A wanted surface energy sought among films with (11-20) faces

Calculations with PET-OMAD-S in UPET are made for one candidate at a time, to find which of 8 films with (11-20) faces has a surface energy of 0.461 J/m² within 0.100 J/m².

The mean nearest-neighbour distance of each candidate is known from earlier calculations and is listed below.

```
candidate,crystal structure,film,mean nearest-neighbour distance (Å)
Ga2SbAs(11-20),R3m,8.5 Å,2.49
TiNbCN(11-20),R3m,9.3 Å,2.07
Al4C3(11-20),R-3m,8.3 Å,1.96
Zr4C3N(11-20),R-3m,6.6 Å,2.13
MgZn2CdS4(11-20),R3m,7.8 Å,2.32
LaY4N5(11-20),R-3m,7.0 Å,2.23
CuRhO2(11-20),R-3m,6.1 Å,1.84
CuAu2Sn3(11-20),R-3c,3.7 Å,2.62
```

Earlier results for films with (11-20) faces indicate that a larger mean nearest-neighbour distance mostly comes with a lower surface energy, and the candidates are chosen with this in mind.

As the first candidate, TiNbCN(11-20) is calculated, and its surface energy comes out as 3.121 J/m². The result exceeds the target, and a candidate with a larger mean nearest-neighbour distance is therefore chosen, namely Ga2SbAs(11-20) (2.49 Å). It yields 0.519 J/m². This crystal is therefore the one sought, and the search is ended.